Step by step: matching a target volume per atom among crystals that contain phosphorus

Our goal is a crystal with a volume per atom of 24.687 Å³, within 0.400 Å³, chosen from 9 crystals that contain phosphorus. The calculations use PET-OMAD-S in UPET, and we run them for one candidate at a time. The following table gives the mean atomic mass of each candidate. These values are known before the search begins.

```
candidate	structure	mean atomic mass (u)
Mg2Be4PN3	Cm	15.77
Al3In2P5	R3m	46.55
AlIn3P4	P3m1	61.92
AlIn5As2P4	Cm	72.90
AlGaPN	P-6m2	35.42
Zn4Cd2Hg2P4Br3Cl	Fmm2	80.41
Al3In3AsP5	Cm	54.60
AlGa2P3	Cc	43.23
Ga2InBP4	Pm	48.62
```

Earlier calculations on crystals that contain phosphorus show a trend that guides our choice: crystals of this kind with a higher mean atomic mass mostly have a larger volume per atom. We start with Ga2InBP4, whose volume per atom comes out as 18.900 Å³. Since the value is too low, a crystal with a higher mean atomic mass is chosen next. This is AlIn3P4, with 61.92 u, and it gives 24.105 Å³. Too low. So the next pick has a higher mean atomic mass. AlIn5As2P4, with 72.90 u, gives 25.366 Å³. The search has now run its course without finding the crystal it was looking for. Based on the results and the rule we followed, the mean atomic mass of that crystal should lie between 61.92 u and 72.90 u. The remaining candidates all lie outside this range. For reference, the closest result was that of AlIn3P4, at 24.105 Å³.